**Target ionisation energy of GaS (single layer): scan in biaxial strain in its plane**

Target: ionisation energy of GaS (single layer) equal to 6.636 eV (tolerance 0.010 eV). Varied: biaxial strain in its plane. Method: HSEsol, VASP. All structures had been relaxed beforehand using PBE. Calculations are available only at 0, +1.2, +2.4 and +4.8 %.

A first calculation at +2.4 % gives 6.733 eV.

The result is too high. A second point at 0 % is needed to establish the direction. It gives 6.866 eV.

A linear estimate based on the last two runs gives +4.2 %. The closest available setting is +4.8 %. It yields 6.636 eV.

The result matches 6.636 eV within the tolerance. The search ends after three runs.